### Finding the pressure that gives CsNaS (P4/nmm) a chosen maximum zone-centre phonon frequency without LO shift

For CsNaS (P4/nmm), the question is which pressure brings the maximum zone-centre phonon frequency without LO shift to 222.7 cm⁻¹ within 0.7 cm⁻¹. Calculations with PBEsol in VASP were used to find out. In practice, runs were possible at the following settings and no others: 0, 0.5, 1 and 1.5 GPa.

A first run was made at 1 GPa, and the result is 225.4 cm⁻¹. Since this is too high and a single run gives no direction, a second run followed at 0 GPa, giving 214.6 cm⁻¹. The results at 0 GPa and 1 GPa are on either side of the target, so 0.5 GPa was chosen next. This gives 222.5 cm⁻¹. This lies close enough to the target of 222.7 cm⁻¹, and the search was therefore stopped after three runs.